### Target strain normal to the plane of Al8CoNi7 (Pmmm): scan in biaxial strain in the (001) plane

For Al8CoNi7 (Pmmm), the biaxial strain in the (001) plane is varied until the strain normal to the plane is within 0.100 % of 1.463 %. All runs use MACE-MPA-0 in MACE 0.3.16. No runs are provided outside the set -1, -0.5, +0.5 and +1 %.

At -0.5 %, the first calculation yields 0.689 %.

The current value is too low. Since a crystal that is stretched in a plane usually gets thinner across it, the next setting is -1 %, which gives 1.433 %. This is within the tolerance, and the search ends.